### Finding a crystal with a given minimum optical phonon frequency among crystals that contain lead

The target is a minimum optical phonon frequency of 64 cm⁻¹, with a tolerance of 3 cm⁻¹, and the candidates are 15 crystals that contain lead. Their minimum optical phonon frequency is calculated one by one with LDA in CP2K 2026.2.

Earlier calculations provide the bulk modulus of each candidate, and the table below summarises them.

```
candidate           bulk modulus (GPa)
SiGePbC (P3m1)                      92
HgPb3Te3S (Pmm2)                    41
SiSnPb (C2/m)                       46
Ge5Pb (I-4m2)                       61
Pb2SeS (Pmmn)                       63
SnPb2SeS2 (I4/mmm)                  63
Pb7TeSe6 (C2/m)                     57
Ca6PbBiN2 (Fm-3m)                   60
CdPbTeSe (R3m)                      60
SiGe2Pb (P-4m2)                     62
La2SnPbO6 (R-3)                     99
ZnPbP2 (I-42d)                      71
PbTiO3 (P4mm)                      107
ZnPbAsP (P3m1)                      62
Si2Ge2PbC (Imm2)                    92
```

Earlier results for crystals that contain lead indicate that a higher bulk modulus mostly goes together with a higher minimum optical phonon frequency. The choice of candidates was based on this.

Starting with SnPb2SeS2, the calculated minimum optical phonon frequency is 31 cm⁻¹. This is too low, so a crystal with a higher bulk modulus is tried next: SiGePbC, whose bulk modulus is 92 GPa. It gives 70 cm⁻¹. With the result too high, ZnPbP2 is chosen next for its lower bulk modulus of 71 GPa. It gives 65 cm⁻¹. The result agrees with the target of 64 cm⁻¹ within the tolerance, and the search among the crystals ends here.